This search looks for the pressure that brings the volume per atom of MnCo2 (CdI2 type) to 9.754 Å³, to within 0.010 Å³, using PBEsol calculations in Quantum ESPRESSO 7.5. Calculations can be performed at 0, 2.5, 5 and 7.5 GPa only.

A first calculation at 0 GPa gives 9.995 Å³.

The result is too high, and because pressure lowers the volume per atom, the search moves to 2.5 GPa. This run gives 9.914 Å³.

The linear estimate from the last two runs is about 7.4 GPa. The run at 7.5 GPa, the closest available setting, gives 9.761 Å³.

This is within the tolerance of the target, and the search ends after three runs.